Goal: find, among 8 crystals that contain nickel, a crystal whose volume per atom is 15.16 Å³ give or take 0.10 Å³. Method: MS2, code: GPAW, one crystal per run.

We have the mean atomic mass for all candidates in hand. Here it is.

| candidate | structure | mean atomic mass (u) |
|---|---|---|
| Al2NiRu | Heusler | 53.43 |
| ScNi2Sn | Heusler | 70.26 |
| CoNi2Ge6 | I4/mmm | 68.01 |
| Al4Ni | C2/m | 33.32 |
| YNiSb | half-Heusler | 89.79 |
| LuNi2Sn | Heusler | 102.77 |
| Ni3IrSi2Ge2 | Pm | 71.22 |
| Hf2CoNi2Si4 | Imm2 | 71.74 |

A useful guide for crystals that contain nickel: in earlier results, a higher mean atomic mass mostly came with a larger volume per atom. We choose candidates with this in mind. The first candidate is Ni3IrSi2Ge2. Its volume per atom comes out as 13.07 Å³. Since we fell short, we look for a higher mean atomic mass. YNiSb, at 89.79 u, gives 20.65 Å³. The linear estimate says a mean atomic mass of about 76.34 u. We pick Hf2CoNi2Si4, whose mean atomic mass of 71.74 u is the closest available, and obtain 15.19 Å³. The result lies within the tolerance, so this crystal is the one we wanted.